Among 13 crystals that contain copper, one with a density of 10.60 g/cm³ (tolerance 0.20 g/cm³) is sought. Each candidate is calculated separately, AM05 in VASP.

The mean atomic mass is already known for every candidate:

```json
[
  {"candidate": "Ga2CuPS2 (I-4m2)", "mean atomic mass (u)": 49.7},
  {"candidate": "GaInCu2O4 (P-3m1)", "mean atomic mass (u)": 47.0},
  {"candidate": "CuScO2 (P6_3/mmc)", "mean atomic mass (u)": 35.1},
  {"candidate": "ZrAlCu2 (Heusler)", "mean atomic mass (u)": 61.3},
  {"candidate": "AlCuAgPt (Pmmm)", "mean atomic mass (u)": 98.4},
  {"candidate": "VCu3Se3S (R3m)", "mean atomic mass (u)": 63.8},
  {"candidate": "Al3CuPt (P3m1)", "mean atomic mass (u)": 67.9},
  {"candidate": "MgCu (CsCl type)", "mean atomic mass (u)": 43.9},
  {"candidate": "NiCu (R-3m)", "mean atomic mass (u)": 61.1},
  {"candidate": "AlCuO2 (R-3m)", "mean atomic mass (u)": 30.6},
  {"candidate": "Cu2Si (P-62m)", "mean atomic mass (u)": 51.7},
  {"candidate": "VCu3Se4 (P-43m)", "mean atomic mass (u)": 69.7},
  {"candidate": "TaGaNi3Cu3 (Pmmm)", "mean atomic mass (u)": 77.2}
]
```

Among crystals that contain copper, a higher mean atomic mass has mostly gone with a higher density in earlier results. The search uses this to pick candidates.

AlCuAgPt is calculated first and gives 11.56 g/cm³.

To bring the value down, VCu3Se4 is chosen for its lower mean atomic mass (69.7 u). Result: 5.42 g/cm³.

To bring the value up, TaGaNi3Cu3 is chosen for its higher mean atomic mass (77.2 u). Result: 10.67 g/cm³.

The result is close enough to 10.60 g/cm³, and the search ends with this crystal.